**Identification of a crystal with the required Young's modulus among crystals that contain niobium**

Among 16 crystals that contain niobium, one with a Young's modulus of 190 GPa within 10 GPa is searched for. Each candidate is calculated in turn with MACE-MPA-0 using MACE 0.3.16. From previous calculations, the volume per atom is available for each candidate. These values are given below.

| candidate | structure | volume per atom (Å³) |
|---|---|---|
| Nb2VCN2 | Immm | 10.360 |
| Nb5SiC6 | P31m | 12.788 |
| NbO2 | Pa-3 | 11.237 |
| NbWSi2 | Pmc2_1 | 14.845 |
| HfNbCr2N2 | P4mm | 11.608 |
| TaNbSb2 | Imm2 | 21.522 |
| TaNb7N8 | P2/m | 11.139 |
| NbCo6Si3Ge3 | P6mm | 12.418 |
| ZrNb2WN4 | P3m1 | 11.051 |
| KYNb2O6 | P4/mmm | 13.242 |
| NbAlMo2 | Heusler | 16.251 |
| Sr4ScNbSe8 | C2/m | 29.358 |
| TaNb | R-3m | 18.713 |
| Ti2NbN3 | C2/m | 9.976 |
| YNbZn2O6 | Cc | 13.534 |
| TiNb3O8 | Cmmm | 11.853 |

For crystals that contain niobium, earlier calculations indicate that the Young's modulus is mostly lower where the volume per atom is larger. Candidates are selected with this in mind.

A Young's modulus of 48 GPa is obtained for Sr4ScNbSe8, the first candidate. Since the value is too low, TaNbSb2 is calculated next for its smaller volume per atom of 21.522 Å³. The result is 183 GPa. The crystal sought is thus identified after two runs.